This entry searches 13 crystals that contain hafnium for one with an effective hole mass of 0.345 mₑ, within 0.020 mₑ. Each candidate is calculated in turn with r2SCAN+D3(BJ) in GPAW.

Earlier calculations already give the band gap for every candidate, as listed here.

```
candidate,structure,band gap (eV)
ZrHf3Se8,C2/m,0.741
Hf2Se3S,P-3m1,0.863
HfTiS4,P3m1,0.626
HfSn2S6,C2/m,1.040
ZrHfSe3S,Cm,0.758
Hf2TiSe3S3,Cm,0.444
Hf2Se3S,P3m1,0.780
Zr4HfPtS12,C2/m,1.202
Hf3Se5S,R3,0.887
HfS2,CdI2 type,1.331
Hf3Se5S,P31m,0.884
HfSeS,P2/m,0.880
HfPtS4,P2/m,0.960
```

As a guide, earlier results show that crystals that contain hafnium with a larger band gap mostly have a larger effective hole mass.

1. The first crystal calculated is ZrHfSe3S. Its effective hole mass is 0.301 mₑ.
2. That is below the target. Next comes Hf2Se3S (P3m1), with a larger band gap of 0.780 eV, and it gives 0.281 mₑ.
3. This does not follow the rule of thumb: Hf2Se3S (P3m1) moves away from the target. Other factors besides the band gap play a part, so more candidates are tried. To bring the value up, a crystal with a larger band gap is needed. Hf2Se3S (P-3m1), with a band gap of 0.863 eV, gives 0.285 mₑ.
4. To bring the value up, a crystal with a larger band gap is needed. Hf3Se5S (R3), with a band gap of 0.887 eV, gives 0.343 mₑ.

So this is the crystal in question, and the search stops after four runs.